## Screening crystals of space group R-3m by elastic constant C33

Using PET-OMAD-S in UPET, we calculate the elastic constant C33 of 14 crystals of space group R-3m one at a time until one reaches 86 GPa, within 10 GPa. Earlier calculations give the mean nearest-neighbour distance of each candidate:

```
candidate   mean nearest-neighbour distance (Å)
Sc2AlIn2N5                               2.2154
YAlN2                                    2.1972
Mg4AlSb                                  2.8041
Ge3SnSe2S6                               2.4551
NiCu                                     2.4684
Ba2CuIO2                                 2.3514
Cs4HgP2                                  3.0468
LuTlTe2                                  3.1068
Ca4Li2PbBi                               3.2604
LiGaTe2                                  2.8475
ZrSn3S8                                  2.5693
Ta2CS                                    2.2864
Al2PN                                    2.2168
LiSbTe2                                  2.9893
```

For crystals of space group R-3m, earlier results link a larger mean nearest-neighbour distance to a lower elastic constant C33 in most cases. We let this steer the search.

We begin the search with Ca4Li2PbBi and obtain 64 GPa. The value is too low. Next comes LuTlTe2, whose mean nearest-neighbour distance of 3.1068 Å is smaller, and it gives 55 GPa. Contrary to the rule of thumb, LuTlTe2 takes us further from the target. Clearly, the mean nearest-neighbour distance is not all that counts. Since the value lies below the target, we move to a smaller mean nearest-neighbour distance and take Cs4HgP2, at 3.0468 Å. It yields 35 GPa. Cs4HgP2 goes the wrong way. The rule of thumb fails here, and other factors besides the mean nearest-neighbour distance matter. Since the value lies below the target, we move to a smaller mean nearest-neighbour distance and take LiSbTe2, at 2.9893 Å. It yields 51 GPa. Since the value lies below the target, we move to a smaller mean nearest-neighbour distance and take LiGaTe2, at 2.8475 Å. It yields 57 GPa. That is too low, so we turn to a crystal with a smaller mean nearest-neighbour distance: Mg4AlSb, with 2.8041 Å. It gives 76 GPa. So this is the crystal we want. The search takes six runs in total.